Biaxial strain in the (0001) plane as a means to set the mean nearest-neighbour distance of Sr2NCl (R-3m)

This section finds the biaxial strain in the (0001) plane at which Sr2NCl (R-3m) has a mean nearest-neighbour distance of 2.7042 Å, within 0.0030 Å. The runs use PBE in VASP. The calculations cover only the settings -4.5, -3, -1.5 and 0 %.

The first run, at -3 %, gives 2.7239 Å.

The result so far is too high. Since stretching a crystal usually moves its atoms apart, the next setting is -4.5 %. It gives 2.7050 Å.

With this, the target is reached. Two runs were needed in total.